### Finding a target defect formation energy among gallium vacancies

The goal is a crystal with a defect formation energy of 2.66 eV. A deviation of up to 0.20 eV is accepted. There are 11 gallium vacancies to choose from. We calculate them one by one with SevenNet-0+D3(BJ) in SevenNet.

The following table lists the outward shift of the neighbours of the candidates. All values come from earlier calculations.

```
candidate	crystal structure	defect	mean outward shift of neighbours (Å)
AlGa2InAsP3	Pm	Ga vacancy (next to 4 P), cell of 31 atoms	-0.277
Mg3AlGaO6	R3m	Ga vacancy, cell of 43 atoms	0.295
Ga3SbAs2	P3m1	Ga vacancy (site 2 of 6), cell of 35 atoms	-0.357
Ga8TeSe7	P3m1	Ga vacancy (site 7 of 8), cell of 47 atoms	-0.611
GaInSeS	P-3m1	Ga vacancy, cell of 31 atoms	-0.524
ScAlGa2N4	P3m1	Ga vacancy (site 1 of 2), cell of 31 atoms	0.217
AlGaSbAs	R3m	Ga vacancy, cell of 27 atoms	-0.328
GaAlP2	R3m	Ga vacancy, cell of 27 atoms	-0.340
Ga2In2SeS3	P3m1	Ga vacancy (site 1 of 2), +1.5% biaxial strain in the (0001) plane, cell of 31 atoms	0.173
Ga3In2P3S3	Pmm2	Ga vacancy (next to 4 P), cell of 32 atoms	-0.315
AlGaInAs3	Imm2	Ga vacancy, cell of 29 atoms	-0.295
```

Among gallium vacancies, earlier results link a larger outward shift of the neighbours to a higher defect formation energy in most cases. This guides the search.

The Ga vacancy in GaInSeS is calculated first. It gives 1.64 eV. This is too low. So a crystal with a larger outward shift of the neighbours is next: the Ga vacancy in Ga3SbAs2, with an outward shift of the neighbours of −0.357 Å. It gives 0.90 eV. The result for the Ga vacancy in Ga3SbAs2 moved away from the target. This goes against the rule of thumb. So the outward shift of the neighbours is not all that counts. The search goes on. Since the result is too low, the Ga vacancy in AlGaInAs3 comes next. Its outward shift of the neighbours of −0.295 Å is larger. The calculation gives 2.06 eV. From the last two results, a linear estimate gives an outward shift of the neighbours of about −0.263 Å. Among the remaining crystals, the Ga vacancy in AlGa2InAsP3 is nearest, at −0.277 Å. The calculation gives 2.76 eV. The crystal matches the target within the tolerance. The search ends.